This section seeks the biaxial strain in the (100) plane that brings the volume per atom of TiTa2W3 (P2/m) to 16.809 Å³, within 0.030 Å³. The calculations are done with PET-MAD-S 1.6 in UPET 0.3.1. Within this work, runs are possible at -1.2, 0, +1.2 and +2.4 % and at no other settings.

A first run is made at 0 % and gives 16.615 Å³. It is known that stretching a crystal usually gives it more volume. With the present value too low, the next run therefore uses +1.2 %, which yields 16.829 Å³. Since this result is close enough to the target of 16.809 Å³, the search ends. Interpolating between the runs gives about +1.09 % as the setting for exactly 16.809 Å³.